Our task is to find, among 12 crystals that contain selenium, a crystal whose band gap is 2.232 eV, within 0.070 eV. We use mBEEF in VASP 6.6.1 and calculate one candidate after another. Before these calculations, the crystal structures had been relaxed with a different method, HSE06+D3. We already have the mean atomic mass for all candidates, as listed here:

```
candidate,structure,mean atomic mass (u)
InSe,P-6m2,97
WMoSe4,P-6m2,99
MgAsSe3,R-3,67
Se2C,Pnma,57
WMoSe4,Amm2,99
H2SeC4N,P2_1/c,18
HfSe2,CdI2 type,112
InSe,P6_3/mmc,97
H3SeC4,P2_1/c,16
Mg2AsPSe6,R3,63
Mo4Se7S,R3m,81
WMoSe4,Pm,99
```

To choose well, we use what earlier results show for crystals that contain selenium, namely that a higher mean atomic mass mostly comes with a smaller band gap.

We begin with H2SeC4N, and the result is 3.151 eV. To bring the value down, we go to a crystal with a higher mean atomic mass: Se2C, at 57 u. This gives 2.716 eV. The value is above the target. We move to a higher mean atomic mass and pick Mo4Se7S, with 81 u, which gives 1.205 eV. That is too low, so next we try a crystal with a lower mean atomic mass: Mg2AsPSe6, whose mean atomic mass is 63 u. It gives 2.186 eV. This crystal meets the target of 2.232 eV, so no more candidates need to be checked. In total the search took four runs.